# Pressure as a means of setting the lattice parameter c of Ni2Pt2Si3Ge (Pm)

Using UPET and PET-MAD-S 1.6, a series of runs was performed on Ni2Pt2Si3Ge (Pm) to locate the pressure at which its lattice parameter c equals 10.613 Å within 0.008 Å. Calculations are available only at 0, 2.5, 5, 7.5 and 10 GPa.

The search begins at 10 GPa, where the result is 10.575 Å. The result up to this point is too low. Given that pressure usually shortens the lattice parameters, the setting 7.5 GPa is taken next, and it gives 10.615 Å. This value meets the target within the tolerance, and the search is therefore complete. Between the runs, interpolation gives about 7.63 GPa as the setting for precisely 10.613 Å.